## Screening crystals of space group R32 that contain oxygen for a target band gap

This search looked for a crystal among 9 crystals of space group R32 that contain oxygen whose band gap was 6.15 eV to within 0.10 eV. Each candidate was calculated separately with PBE0@PBE in GPAW. The crystal structures had been relaxed with PBE before these calculations.

Values of mean atomic mass, available in advance for all candidates, are listed here.

```
candidate,mean atomic mass (u)
CdSnO3,55.82
CaZrAl2O6,28.13
SnO2,50.24
GaInO3,46.51
CaHfAl2O6,36.85
LaYAl2O6,37.78
BaZrAl2O6,37.85
MgZrAl2O6,26.55
Ca2SiCO6,21.62
```

The choice was guided by earlier results for crystals of space group R32 that contain oxygen: in most of them, a higher mean atomic mass came with a smaller band gap.

1. The search began with LaYAl2O6, whose band gap came out as 7.40 eV.
2. Being too high, the value called for a crystal with a higher mean atomic mass. GaInO3, at 46.51 u, was chosen and gave 3.62 eV.
3. A straight line through the last two results put the target at a mean atomic mass of about 40.67 u. Of the remaining candidates, BaZrAl2O6 came nearest, with 37.85 u, and it gave 5.69 eV.

The search ended without a match. Based on the results so far and the rule that guided the search, the wanted crystal was expected to have a mean atomic mass between 37.78 u and 37.85 u, but none of the untried candidates fell in that range. The closest result was that of BaZrAl2O6, at 5.69 eV.